This entry tracks a search for the biaxial strain in the plane normal to [111] that brings the volume per atom of Au (fcc) to 17.09 Å³, within 0.01 Å³, using PBEsol calculations in the unnamed code. Calculations are available only at the following settings: -2.16, -0.66, 0, +0.31, +0.55 and +1.97 %.

The search begins at 0 %, which gives 17.02 Å³. The value so far is too low. Since stretching a crystal usually gives it more volume, the next setting to try is +1.97 %, which gives 17.23 Å³. From the last two runs, a linear estimate places the target at about +0.66 %. At +0.55 %, the closest available setting, the result is 17.09 Å³. That meets the target within the tolerance, which ends the search after three runs.